The aim here is to find the share of Pt replaced by Co at which FeNiPt2 (Pmm2) has a maximum atomic spin moment of 2.948 μB, give or take 0.030 μB. Each run uses PBEsol in GPAW 26.7.0. The available settings are limited to 0, 25, 50, 75 and 100 %.

The first run, at 25 %, gives 2.831 μB. That is below the target, and a single run does not show which way to move, so a second run is made at 75 %. It gives 2.592 μB.

The last two runs, joined by a straight line, suggest about 1 %. At 0 %, the nearest setting on offer, the result is 2.948 μB. Close enough to 2.948 μB, so no further runs are needed.